The elastic constant C44 of crystals that contain aluminium and the choice of one crystal to match a target

Using SevenNet-l3i5 in SevenNet 0.13.0, we calculated the elastic constant C44 of one candidate at a time, looking among 11 crystals that contain aluminium for a value of 271.7 GPa within 3.0 GPa. From earlier calculations, the volume per atom was available for all candidates, as shown here.

| candidate | volume per atom (Å³) |
|---|---|
| Sc3AlCd2O8 (R-3m) | 12.74 |
| TiAlCo8Mo2 (P3m1) | 12.11 |
| Al3Ni2Rh (P-3m1) | 12.66 |
| AlN (rock salt) | 8.39 |
| AlNi4Si (P-6m2) | 11.23 |
| AlCuAg2 (I-4m2) | 15.66 |
| AlP (zinc blende) | 20.80 |
| Al5GaN6 (P31m) | 10.80 |
| AlInO3 (R-3c) | 10.26 |
| AlNiPtIr (R3m) | 13.96 |
| La2ScAlO6 (P4/mmm) | 12.30 |

Earlier data on crystals that contain aluminium showed a larger volume per atom mostly paired with a lower elastic constant C44. The next candidate was chosen with this in mind.

For the first candidate, AlP, the calculation gave 57.2 GPa. The value lay below the target, so the search moved to a smaller volume per atom. For AlNi4Si, with 11.23 Å³, the calculation gave 28.4 GPa. The calculation for AlNi4Si moved the result away from the target. The rule of thumb had not held here, so volume per atom could not be the whole story, and we went on. Since the value was below the target, the search moved to a smaller volume per atom with AlN, at 8.39 Å³, which gave 272.5 GPa. The result was within the tolerance of the target, which identified this crystal as the one sought.